Locating a desired value of elastic constant C12 among crystals of space group P3m1

The question is which of 13 crystals of space group P3m1 has an elastic constant C12 of 99.3 GPa, within 4.0 GPa. The elastic constant C12 is calculated with MACE-MPA-0+D3(BJ) in MACE, one candidate at a time.

Earlier calculations give the mean nearest-neighbour distance for each candidate, as shown below.

| candidate | mean nearest-neighbour distance (Å) |
|---|---|
| AlIn2AsP2 | 2.49 |
| AlGaPN | 2.03 |
| Ge2SeS3 | 2.44 |
| Mg3Zn2CdO6 | 1.99 |
| Zn2Cd4SeS5 | 2.45 |
| LaInTe3 | 2.94 |
| In4Te2SeS | 2.72 |
| Ba2SrTi3O9 | 2.06 |
| GaIn3Te4 | 2.74 |
| ZrHf2Se5S | 2.64 |
| Al5GaN6 | 1.90 |
| Mo4SeS7 | 2.42 |
| Si7SnC8 | 1.90 |

In earlier results for crystals of space group P3m1, the elastic constant C12 mostly falls as the mean nearest-neighbour distance rises, and this relation guided which candidate came next.

For Ba2SrTi3O9, the first crystal calculated, the elastic constant C12 is 80.5 GPa. As the value is below the target, Al5GaN6 is chosen next for its smaller mean nearest-neighbour distance of 1.90 Å, and it gives 135.8 GPa. According to a linear estimate, the target corresponds to a mean nearest-neighbour distance of about 2.01 Å. The candidate closest to this among those left is Mg3Zn2CdO6 (1.99 Å), with a result of 101.0 GPa. This crystal is therefore the one that was sought, and the search ended there.